Worked exercise: setting the Fermi velocity of Al (fcc) through the shear strain between [001] and [110]

For Al (fcc), the question was which shear strain between [001] and [110] would bring the Fermi velocity to 14.768 ×10⁵ m/s, within 0.006 ×10⁵ m/s. Runs with PBEsol+D3(BJ) in GPAW 26.7.0 were made to settle it. Runs could be carried out only at 0, +1.12, +2.25 and +3.38 %, so the search was restricted to these settings.

The first run, at 0 %, gave 14.805 ×10⁵ m/s. With the first run at the end of the available range and its result too high, every remaining candidate lay on one side. We took +1.12 % next and obtained 14.770 ×10⁵ m/s. With 14.770 ×10⁵ m/s at +1.12 %, the target of 14.768 ×10⁵ m/s was met after two runs.